Mean nearest-neighbour distance of W2Se3S (P2/m) as a function of biaxial strain in the (001) plane

Target for W2Se3S (P2/m): mean nearest-neighbour distance of 2.4766 Å, tolerance 0.0009 Å. The setting varied is biaxial strain in the (001) plane. Calculations use PBE+D3(BJ) in VASP. Only -1, 0, +1 and +2 % are open for calculation.

Starting at 0 %: 2.4703 Å. Current result: too low. Because stretching a crystal usually moves its atoms apart, +2 % is the setting to try next. The run gives 2.4828 Å. The last two runs put the target at about +1.0 % on a straight line. The closest setting, +1 %, gives 2.4764 Å. This result is close enough to 2.4766 Å, and the search ends.

All runs described above are listed below in the order they were made.

```
strain (%),mean nearest-neighbour distance (Å)
0,2.4703
2,2.4828
1,2.4764
```